The task is to find the thickness of a film with (11-20) faces at which BN (wurtzite) has a mean nearest-neighbour distance of 1.4957 Å, within 0.0020 Å. I use PBEsol in Quantum ESPRESSO 7.5 for the calculations. For this exercise, runs are possible at 3.8, 5.1, 6.4 and 7.6 Å only.

I start at 6.4 Å and get 1.4904 Å. Too low, but from one point I do not know which way to move. A second run at 3.8 Å gives 1.4580 Å. I went in the wrong direction. The next run is at 7.6 Å, on the other side, and it yields 1.4945 Å. Close enough: the search finishes here, after three runs in total.